**Dependence of the minimum direct gap of TaNbO5 (P2_1/m) on strain along [010] under uniaxial stress**

For TaNbO5 (P2_1/m), we seek the strain along [010] under uniaxial stress giving a minimum direct gap of 4.787 eV, with a tolerance of 0.002 eV, from HSE06@PBE calculations carried out in GPAW 26.7.0. The crystal structures had been relaxed with PBEsol before these calculations. Calculations are available only at -3.6, -2.4, -1.2 and 0 %.

The calculation at −3.6 %, the starting point, gives 4.791 eV. The first run sat at the edge of the available settings and exceeded the target. The search therefore moved inward to −2.4 %, where the result was 4.786 eV. The target of 4.787 eV is thus met within the tolerance, and the search stops here. Interpolation between the runs places the exact value of 4.787 eV at about −2.64 %.